We search 11 crystals that contain aluminium for a bulk modulus of 108.0 GPa, allowing 6.0 GPa. The candidates are calculated one after another with PET-OMat-S, using UPET.

Earlier calculations give the volume per atom of each candidate, as listed in the table below.

```
candidate       structure  volume per atom (Å³)
Al8Ag2PtRu             C2                  16.7
Al5Ni2               C2/m                  14.0
Sc2AlN3              C2/m                  10.6
Al5CoNi3Ru           Amm2                  12.3
Sc2AlN3              C2/c                  10.6
Y4AlInN6             P3m1                  16.7
CrAlInCu             P4mm                  15.4
AlGa6Sb7              R3m                  30.1
Al3Ga2In3As6P2         Pm                  25.0
AlGaInAs3              Cc                  25.5
Al6CoRh5             Cmmm                  13.2
```

For crystals that contain aluminium, earlier results show that volume per atom and bulk modulus mostly move in opposite directions: a larger volume per atom usually means a lower bulk modulus. The choice follows from this. We begin with Sc2AlN3 (C2/m). Its bulk modulus comes out as 209.2 GPa. This is too high, so the next candidate should have a larger volume per atom: AlGaInAs3, with 25.5 Å³. It gives 57.8 GPa. Since the value is too low, we choose Al8Ag2PtRu, whose volume per atom is smaller, at 16.7 Å³. Its result is 105.7 GPa. No further crystals need to be checked, since this one is within the tolerance of the target.